### Screening crystals that contain sulfur for a given effective hole mass

The aim is to find, among 13 crystals that contain sulfur, one with an effective hole mass of 0.79 mₑ to within 0.10 mₑ. Each candidate is calculated in turn with PBEsol in GPAW. The table lists the band gap for each candidate, taken from earlier calculations.

```
candidate          band gap (eV)
Be6Te5S (Cm)                 2.9
FeTeS (Pmn2_1)               0.3
Zn2HgSeS2 (P3m1)             0.6
ZnCd4Se3S2 (Imm2)            0.7
In2CdS4 (Ama2)               1.0
Zn3HgS4 (Cm)                 1.2
BaSO3 (Pnma)                 4.5
BaNa2S2 (P-3m1)              2.9
NaLi5S3 (Imm2)               3.3
AlInS3 (R32)                 1.5
CsCSN (Pnma)                 4.2
Mg3Zn3Se2S4 (Cm)             1.5
Be3HgS4 (P-43m)              2.4
```

The choice is guided by earlier results for crystals that contain sulfur: where the band gap is larger, the effective hole mass is mostly larger as well. The first result, for Mg3Zn3Se2S4, is 0.59 mₑ. The value is short of the target, so we pick Be3HgS4, whose band gap is larger at 2.4 eV. The calculation gives 0.54 mₑ. Contrary to the rule of thumb, the result for Be3HgS4 is further from the target. So the band gap does not fully determine the outcome. The search goes on. To raise the value, the next candidate has a larger band gap. This is Be6Te5S at 2.9 eV, giving 0.30 mₑ. The result for Be6Te5S moved away from the target, against the rule of thumb, so the band gap is not all that counts. The search continues. To raise the value, the next candidate has a larger band gap. This is NaLi5S3 at 3.3 eV, giving 0.78 mₑ. This crystal falls within the tolerance and is therefore the match. The search took four runs.